Which of 11 silicon vacancies in crystals that contain carbon has a defect formation energy of 4.8 eV, to within 0.3 eV? Each candidate is calculated in turn with SevenNet-0 in SevenNet 0.13.0. The candidates and their maximum shift of a host atom, taken from earlier calculations, are shown below.

| candidate | crystal structure | defect | max. shift of a host atom (Å) |
|---|---|---|---|
| NbWSi2C4 | P3m1 | Si vacancy (site 1 of 2), cell of 31 atoms | 0.2 |
| SiC | I-4m2 | Si vacancy, +1% biaxial strain in the (001) plane, cell of 31 atoms | 0.2 |
| TaSiC2 | R3m | Si vacancy, cell of 27 atoms | 0.4 |
| Si4SnC5 | R3m | Si vacancy (site 2 of 4), cell of 39 atoms | 0.2 |
| Hf2Si3C5 | P3m1 | Si vacancy (site 3 of 3), cell of 29 atoms | 0.3 |
| NbSi5C6 | P3m1 | Si vacancy (site 5 of 5), cell of 47 atoms | 0.2 |
| WSiC2 | P6_3mc | Si vacancy, cell of 31 atoms | 0.4 |
| Si6GeC5 | Cm | Si vacancy (site 4 of 6), cell of 23 atoms | 0.4 |
| MoSiC2 | R3m | Si vacancy, cell of 27 atoms | 0.5 |
| Si5Ge2SnC4 | P3m1 | Si vacancy (site 3 of 5), cell of 35 atoms | 0.4 |
| SiSnC2 | P3m1 | Si vacancy (site 1 of 3), cell of 35 atoms | 0.4 |

For silicon vacancies in crystals that contain carbon, previous results suggest that the defect formation energy is mostly lower when the maximum shift of a host atom is larger, and the candidates are chosen with this in mind. Starting with the Si vacancy in SiC, the result is 7.8 eV. The result exceeds the target, so a crystal with a larger maximum shift of a host atom is needed. The Si vacancy in TaSiC2, with 0.4 Å, gives 5.0 eV. The search is complete after two runs, as this is the crystal sought.